At what biaxial strain in the (010) plane does ZrTi3O8 (P2/m) reach a density of 4.604 g/cm³, to within 0.009 g/cm³? Calculations with rigid-ion Morse in LAMMPS can settle this. For this one, runs can be done at -3, -2, -1 and 0 % and nowhere in between.

A first calculation at -2 % comes out at 4.662 g/cm³.
The value so far is too high. Since stretching a crystal usually lowers its density, the next setting to try is 0 %, and that gives 4.546 g/cm³.
A straight line through the last two runs reaches the target at about -1.0 %. The nearest available setting is -1 %, which gives 4.604 g/cm³.
That is within the tolerance, so the search stops here.